## The minimum direct gap of Si2GeO6 (C222) as a function of biaxial strain in the (010) plane

For Si2GeO6 (C222), we need the biaxial strain in the (010) plane at which its minimum direct gap comes to 4.732 eV within 0.010 eV. We find it with PBE runs in Quantum ESPRESSO 7.5. Prior to these calculations, each structure was relaxed using PBEsol. Runs can only be done at 0, +1, +2 and +3 %.

A first run at +1 % returns 4.683 eV. Since the result falls short and a single run cannot show the direction, we probe 0 %. The result is 4.737 eV. Since this falls within the tolerance, no further run is needed.